Goal: find the biaxial strain in its plane at which the mean nearest-neighbour distance of CuSnO2 (single layer) reaches 2.009 Å, within 0.001 Å. Calculated with PBEsol in VASP 6.6.1. Settings are limited to 0, +0.75, +1.5 and +2.25 %. Other values cannot be run.

Initial setting +1.5 %. Got 2.019 Å. So far the value is too high. We know that stretching a crystal usually moves its atoms apart. That points to +0.75 %, which gives 2.009 Å. This meets the target of 2.009 Å. Done after two runs.